The goal is to find, among 14 crystals that contain iron, one with a maximum zone-centre phonon frequency without LO shift of 266.1 cm⁻¹ ± 4.0 cm⁻¹. Each candidate is calculated with MEAM in LAMMPS 22 Jul 2025.

Known values of volume per atom from earlier calculations are collected here for all candidates.

| candidate | structure | volume per atom (Å³) |
|---|---|---|
| Fe6Co5Ni | Pmmm | 11.63 |
| MnFe2Ni5 | C222 | 11.41 |
| FePd | R-3m | 13.69 |
| MnFeCo2 | Imm2 | 11.47 |
| MnFe2Co4Ni5 | Pmm2 | 11.23 |
| Fe3Co2Ni | P2/m | 11.59 |
| MnFe2Ni | Pmmm | 11.82 |
| MnFe2Ni3 | Pmma | 11.57 |
| FePd3 | Pmmn | 14.25 |
| Fe7Co5Ni2 | Cmmm | 11.64 |
| Cr2Fe2Ni | Fmm2 | 11.69 |
| MnFe2 | CdI2 type | 11.91 |
| MnFe2Co | C2/m | 11.68 |
| FePd3 | I4/mmm | 14.24 |

For crystals that contain iron, earlier results link a larger volume per atom to a lower maximum zone-centre phonon frequency without LO shift in most cases. This trend guides which candidate is tried next.

Starting with FePd3 (I4/mmm), we obtain a maximum zone-centre phonon frequency without LO shift of 194.8 cm⁻¹. Too low. The next candidate, MnFe2, has a smaller volume per atom of 11.91 Å³ and gives 255.6 cm⁻¹. A straight line through the two latest results suggests a volume per atom of about 11.51 Å³. The next run is for MnFeCo2, at 11.47 Å³, and gives 320.2 cm⁻¹. From a linear estimate, the target lies at a volume per atom of about 11.84 Å³. Among the candidates left, MnFe2Ni is closest with 11.82 Å³, giving 256.7 cm⁻¹. A straight line through the last two results puts the target at a volume per atom of about 11.77 Å³. Of the remaining candidates, Cr2Fe2Ni comes nearest (11.69 Å³) and gives 268.2 cm⁻¹. It is the crystal that was looked for, found after five runs.